Task: find the biaxial strain in the (0001) plane that brings the volume per atom of ZnSiO3 (R32) to 8.83 Å³. The result may deviate by 0.02 Å³. We compute with rigid-ion Morse in LAMMPS. The available settings are -1, 0, +1 and +2 %. No others can be used.

A run at 0 % comes first. It returns 8.95 Å³.

The value so far is too high. We know that stretching a crystal usually gives it more volume. The next setting is therefore -1 %. It gives 8.82 Å³.

The target of 8.83 Å³ is met within the tolerance. The search stops here.